So for MgZnO2 (R3m), we're looking for the biaxial strain in the (0001) plane where the volume per atom comes out at 11.667 Å³, within 0.020 Å³. The runs are rigid-ion Morse, done in LAMMPS 22 Jul 2025. The choices are -1.6, -0.8, 0, +0.8 and +1.6 %. Those are the only settings we can run.

First run: 0 %. Result: 11.880 Å³. Right now we are too high. Here is the physics: stretching a crystal usually gives it more volume. That points to -1.6 %. The result is 11.659 Å³. This one is within the tolerance. So we are finished. It took two runs. For exactly 11.667 Å³, interpolation between the runs gives about -1.542 %.